We sought the crystal among 15 crystals of three elements whose volume per atom is 28.232 Å³, within 0.700 Å³. The volume per atom was calculated for one candidate at a time with LDA in VASP. For all candidates, the mean atomic mass is known in advance, as listed below.

| candidate | structure | mean atomic mass (u) |
|---|---|---|
| BaClF | half-Heusler | 63.93 |
| TiMoN2 | P6_3/mmc | 42.96 |
| LaScO3 | P3m1 | 46.37 |
| TiAlMo2 | Heusler | 66.69 |
| Si5SnAs8 | Pm | 61.32 |
| Li2BiCl5 | I4/m | 50.01 |
| K5TeCl3 | P-62m | 47.72 |
| AlIn3As4 | Cm | 83.89 |
| SrRu2O6 | P-31m | 42.86 |
| Zr4As5P3 | Pm | 69.37 |
| AuSbSe2 | P3m1 | 119.17 |
| GaNO4 | P3_121 | 24.62 |
| Al3CoAu | P3m1 | 67.37 |
| Ta4GeC3 | P-43m | 104.06 |
| NiRu2Si6 | P-3m1 | 47.70 |

Among crystals of three elements, a higher mean atomic mass mostly goes with a larger volume per atom, according to earlier results. We use this to guide the search. TiMoN2 was calculated first and gave a volume per atom of 9.467 Å³. With the result below the target, we turned to Ta4GeC3, whose mean atomic mass of 104.06 u is higher. It yielded 15.680 Å³. The last result fell short of the target. We therefore moved to a higher mean atomic mass and calculated AuSbSe2 (119.17 u), obtaining 27.770 Å³. It is therefore the crystal that was looked for. The search required three runs.